The question here is which biaxial strain in the (10-10) plane gives SiO2 (P6_222) an in-plane stress of -6.3 GPa, within 0.6 GPa, and we settled it with PBE calculations in CP2K 2026.2. Calculations are available only at -3, -1.5, +1.5 and +3 %, so the answer is limited to these settings.

Starting at +1.5 %, we obtain 3.0 GPa. The value so far is too high, and since more stretching needs more tensile stress, the next run moved to -3 %, which gave -6.1 GPa. That is close enough to the target, -6.3 GPa, and the search stops here after two runs.